A target density of 4.792 g/cm³ for CsMgF3 (cubic perovskite), within 0.006 g/cm³, is approached by varying the biaxial strain in the (001) plane, with each run computed using PET-MAD-S 1.6 in UPET 0.3.1. The accessible settings were limited to 0, +0.8, +1.6 and +2.4 %, and no intermediate values were considered.

The search is started at 0 %, where 4.830 g/cm³ is obtained. The value obtained so far was too high. Since stretching a crystal usually lowers its density, the search was moved to +1.6 %, where 4.747 g/cm³ was obtained.

Linear estimation based on the last two runs gives a setting of about +0.73 %. The run at +0.8 %, the closest available, results in 4.788 g/cm³. The tolerance is therefore satisfied, and the search was completed after three runs.